Locating the strain along [001] under uniaxial stress at which SiGeSn2 (P-4m2) attains a given volume per atom

We seek the strain along [001] under uniaxial stress at which the volume per atom of SiGeSn2 (P-4m2) equals 28.30 Å³ to within 0.02 Å³. The calculations use PET-MAD-S 1.6 as implemented in UPET. Runs are limited to 0, +1, +2 and +3 %, and no intermediate settings are available.

A first calculation is made at 0 % and gives 28.17 Å³.

Physically, stretching a crystal usually gives it more volume. As the value so far is too low, the next run was made with +1 %, which yields 28.25 Å³.

The last two results define a straight line that meets the target at about +1.6 %. At +2 %, the nearest setting available, the value is 28.33 Å³.

None of the available settings gives a result within the tolerance of the target value. The target, 28.30 Å³, lies between the results for +1 % and +2 %, which are adjacent settings. The closest result is 28.33 Å³, for +2 %, and a straight line between the two results meets the target at about +1.6 %.